For RbK2BiCl6 (Fm-3m), which pressure brings the effective hole mass to 0.75 mₑ, within 0.02 mₑ? We calculate it with LDA, using VASP 6.6.1. Before these calculations, the structures had been relaxed with PBEsol. Only 0, 1.5, 3 and 4.5 GPa are possible settings for a run here.

The first run, at 0 GPa, gives 0.98 mₑ.

The first run used an end of the available range and gave a value above the target. Only settings on one side remain, so 1.5 GPa is run next. It gives 0.79 mₑ.

We moved toward the target but not far enough. The next run, at 3 GPa, gives 0.69 mₑ.

The two neighbouring settings 1.5 GPa and 3 GPa give results on either side of 0.75 mₑ, and both are outside the tolerance. 1.5 GPa is the nearer of the two, with 0.79 mₑ. If we connect the two results with a straight line, it meets 0.75 mₑ at about 2.1 GPa.

For reference, the table collects all runs from above in the order they were carried out.

```json
[
  {"pressure (GPa)": 0, "hole mass (mₑ)": 0.98},
  {"pressure (GPa)": 1.5, "hole mass (mₑ)": 0.79},
  {"pressure (GPa)": 3, "hole mass (mₑ)": 0.69}
]
```